Searching crystals of three elements for a target effective hole mass

Our goal is an effective hole mass of 0.123 mₑ, within 0.030 mₑ, among 9 crystals of three elements. We run r2SCAN+rVV10 in VASP 6.6.1 on one candidate at a time.

The table below lists the minimum direct gap of each candidate, taken from earlier calculations.

```
candidate     structure  minimum direct gap (eV)
MgPbO2           P4/nmm                      2.3
CrWO6              Amm2                      1.9
BiIO               Pnma                      2.4
Hf3SeS5            P3m1                      1.7
Ge4Te3Se         Pmc2_1                      0.6
Ge4TeSe3             Pm                      1.0
BiSbSe3             R3m                      0.4
NbFeBi     half-Heusler                      1.5
MgSnS2             P4mm                      1.5
```

Among crystals of three elements, a larger minimum direct gap mostly goes with a larger effective hole mass, according to earlier results. That helps us decide which candidate to try. First we calculate Ge4TeSe3 and get 0.361 mₑ. To bring the result down, we choose Ge4Te3Se, whose minimum direct gap of 0.6 eV is smaller. Its result is 0.125 mₑ. Its value is close enough to 0.123 mₑ, which makes it the crystal we wanted. The search took two runs.